Which of 11 crystals of four elements has a density of 5.01 g/cm³, within 0.07 g/cm³? Candidates were calculated one after another with PET-OMAD-S in UPET 0.3.1. The table below lists the known mean atomic mass of each candidate.

```
candidate   structure  mean atomic mass (u)
Ge6Te3SeS2       Pmmm                  80.1
BeCd2HgSe4         Pm                  93.8
Na2Nb3TeS6      P-62m                  53.7
SrZn2AsP         P4mm                  64.9
Ba2LaSbS6       Fm-3m                  72.8
Mg4SnTe4Se        R3m                  80.5
Zn2HgTeS2        P3m1                  87.2
K2InAgBr6       Fm-3m                  78.0
Al2In2AsN3         Cm                  50.1
AlIn3As3P        P3m1                  78.4
ScTaGe2S6       Fm-3m                  56.4
```

Earlier results for crystals of four elements show that those with a higher mean atomic mass mostly have a higher density, and this trend guided the choice of candidates.

1. The first candidate, Ge6Te3SeS2, gives a density of 5.78 g/cm³.
2. Next, SrZn2AsP was chosen for its lower mean atomic mass of 64.9 u, since the previous value was too high. It yields 4.60 g/cm³.
3. Assuming a linear relation between the last two points, the target corresponds to a mean atomic mass of roughly 70.2 u. Among the candidates left, Ba2LaSbS6 is closest at 72.8 u, and it yields 4.44 g/cm³.
4. Contrary to expectation, Ba2LaSbS6 brought the result further away. Other factors besides the mean atomic mass play a role, and the search goes on. Next, AlIn3As3P was chosen for its higher mean atomic mass of 78.4 u, since the previous value was too low. It yields 4.98 g/cm³.

Accordingly, this is the crystal being sought, found after four runs.